Finding the biaxial strain in the (111) plane that gives AgBr (rock salt) the wanted in-plane stress

The goal is an in-plane stress of −0.169 GPa for AgBr (rock salt), within 0.020 GPa. We change the biaxial strain in the (111) plane and calculate the in-plane stress with PET-MAD-S 1.6+D3(BJ), using UPET 0.3.1. The available settings are -1, -0.5, +0.5 and +1 %. No other values can be used.

The search starts at +1 %, with a result of 0.247 GPa. The current value is too high. Because more stretching needs more tensile stress, the next setting is −0.5 %. This run gives −0.061 GPa.

We draw a straight line through the last two results. It meets the target at about −1.03 %. We run at −1 %, the closest setting we have, and get −0.175 GPa. With −0.175 GPa at −1 %, the target is met. In total we made three runs.